## Screening crystals with the rock-salt structure for a target Young's modulus

Our goal is a crystal with a Young's modulus of 255 GPa, within 2 GPa, among 8 crystals with the rock-salt structure. With r2SCAN in GPAW, we calculate one candidate at a time until we find one. Before starting, we gather the mean nearest-neighbour distance of each candidate from earlier calculations in the following table.

| candidate | mean nearest-neighbour distance (Å) |
|---|---|
| ZnTe | 2.86 |
| PbS | 2.98 |
| SnS | 2.90 |
| NiO | 2.10 |
| SrSe | 3.14 |
| GeS | 2.69 |
| GaAs | 2.67 |
| CaSe | 2.97 |

We can guide the search with a trend seen in earlier results for crystals with the rock-salt structure: where the mean nearest-neighbour distance is larger, the Young's modulus is mostly lower.

The first candidate is PbS, and the calculation gives 82 GPa. The result lies below the target. Following the rule of thumb, we pick a crystal whose mean nearest-neighbour distance is smaller, namely NiO (2.10 Å), and obtain 254 GPa. This is the crystal we wanted, found after two runs.